We look for a crystal among 11 crystals of space group C2 whose band gap is 5.21 eV, to within 0.10 eV. Candidates are calculated one by one with HSE06@PBE in GPAW. The crystal structures were relaxed beforehand with a different method, PBEsol. The following table lists the known mean atomic mass of each candidate.

| candidate | mean atomic mass (u) |
|---|---|
| Zn6Te5Se | 92.4 |
| K2Hg3Ge2S8 | 72.1 |
| ZnAl2Te2Se2 | 76.1 |
| BaLaBiCl8 | 69.9 |
| Si2SnO6 | 30.1 |
| NaLiTa2Ge2O10 | 43.6 |
| ZnHgSnSe2S2 | 86.7 |
| Si3SeO8 | 24.3 |
| Nb2ZnCdS7 | 53.5 |
| Li2TaNbO6 | 38.4 |
| Al4N3F3 | 20.7 |

The choice is guided by what earlier results show for crystals of space group C2: where the mean atomic mass is higher, the band gap is mostly smaller.

1. The search begins with Si3SeO8, and the result is 5.50 eV.
2. Since the result exceeds the target, the next choice is Li2TaNbO6, whose mean atomic mass of 38.4 u is higher. It yields 5.74 eV.
3. This did not go as the rule of thumb suggested: Li2TaNbO6 is further from the target. The mean atomic mass is only part of the picture, so we continue. Since the result exceeds the target, the next choice is NaLiTa2Ge2O10, whose mean atomic mass of 43.6 u is higher. It yields 5.30 eV.

That matches the target of 5.21 eV, so this crystal is the one sought.